So, for YAl2 (cubic Laves), we're looking for the biaxial strain in the (001) plane where the density comes out at 3.908 g/cm³, within 0.006 g/cm³. Each run is a PBE calculation in GPAW. The runs available to us cover -1, -0.5, 0, +0.5 and +1 %, and nothing in between.

At 0 %, the first calculation comes out at 3.889 g/cm³. So far the result is too low. We know that stretching a crystal usually lowers its density. That points us to -0.5 %, which comes out at 3.921 g/cm³. No available setting works. The target of 3.908 g/cm³ lies between the results for -0.5 % and 0 %, two neighbouring settings, yet both miss the tolerance. Of the two, -0.5 % is closest with 3.921 g/cm³. Drawing a line between them, we would hit the target near -0.30 %.